This search uses WC in SIESTA to find the pressure at which AlNi3 (Fm-3m) reaches a volume per atom of 10.783 Å³ within 0.030 Å³. Only a fixed set of settings is available for the runs, namely 0, 3, 6 and 12 GPa.

At 0 GPa, the starting point, the calculation yields 11.053 Å³. The result so far is too high. Since pressure lowers the volume per atom, the next setting should lie on the side that corrects this, so we ran 3 GPa, which gave 10.904 Å³.

From a linear estimate based on the last two runs, about 5.4 GPa should reach the target. The closest setting available is 6 GPa, giving 10.765 Å³. This result meets the target within the tolerance, so we stopped the search at this point.

The table below lists every run described above, in the order in which it was made.

| pressure (GPa) | volume per atom (Å³) |
|---|---|
| 0 | 11.053 |
| 3 | 10.904 |
| 6 | 10.765 |